The search covers 12 indium-doped crystals, and ends when a candidate with a change in volume per atom of 0.4 %, within 0.1 %, is found. Each r2SCAN+D3(BJ)-ATM calculation is done in the unnamed plane-wave code. Previously calculated values of the distance to the site's neighbours are as follows for each candidate.

```
candidate   crystal structure                      defect  mean distance to neighbours (Å)
Sc2Ge2O7                 C2/m  In-doped, cell of 33 atoms                           2.0073
MgCu2SiS4              Pmn2_1  In-doped, cell of 32 atoms                           2.4352
Zn2Si2As3P                 C2  In-doped, cell of 48 atoms                           2.5518
AuIrMo6                  Pm-3  In-doped, cell of 32 atoms                           2.8225
ZnAg2SiO4                  Pc  In-doped, cell of 32 atoms                           2.0570
TaSiC2                   P3m1  In-doped, cell of 32 atoms                           2.1724
ZnCu2GeS4              Pmn2_1  In-doped, cell of 32 atoms                           2.4435
GeO2                     Pbcn  In-doped, cell of 24 atoms                           2.0950
SiC               zinc blende  In-doped, cell of 54 atoms                           2.1183
ZnGeO3                   Pnma  In-doped, cell of 40 atoms                           2.1011
Ag2HgSiS4               I-42m  In-doped, cell of 32 atoms                           2.6145
Li2CdGeSe4              I-42m  In-doped, cell of 40 atoms                           2.6367
```

For indium-doped crystals, previous results suggest that the change in volume per atom is mostly smaller when the distance to the site's neighbours is larger, and the candidates are chosen with this in mind. In-doped GeO2 is tried first and gives 5.2 %. Too high, so In-doped AuIrMo6 is chosen next for its larger distance to the site's neighbours of 2.8225 Å. Its result is 0.4 %. This crystal is therefore the one that was looked for, and no further candidates need checking.